# A target density among crystals of space group P-6

For 13 crystals of space group P-6, PBEsol calculations in VASP determine the density one crystal at a time until one matches 3.1 g/cm³ within 0.4 g/cm³. We already know the mean atomic mass of every candidate, as the following table shows.

```
candidate,mean atomic mass (u)
Hf3Fe3GePb2,132.23
VW2N3,76.77
ZrRuWN3,69.69
Pd3Ir3Si2Ge,113.86
Zr6FeTeS,84.76
Ca3Cu3SbAsP,59.84
Sc3V3N8,28.55
LiMgPt4,135.26
NbVC2,41.97
VRu2N3,49.18
Zr2NbN3,52.90
LaCeCl6,61.47
Ta2Nb2VMoN6,64.89
```

The search draws on a trend from earlier results: crystals of space group P-6 with a higher mean atomic mass mostly have a higher density. The first candidate is Zr6FeTeS, with a density of 7.4 g/cm³. The result exceeds the target. We pick VRu2N3, with a lower mean atomic mass of 49.18 u, and obtain 8.3 g/cm³. Contrary to the rule of thumb, VRu2N3 moves the result away from the target, so the mean atomic mass does not tell the whole story. Since the value is too high, we move to a lower mean atomic mass and calculate Sc3V3N8 (28.55 u), which yields 3.3 g/cm³. Sc3V3N8 meets the target with 3.3 g/cm³, after three runs.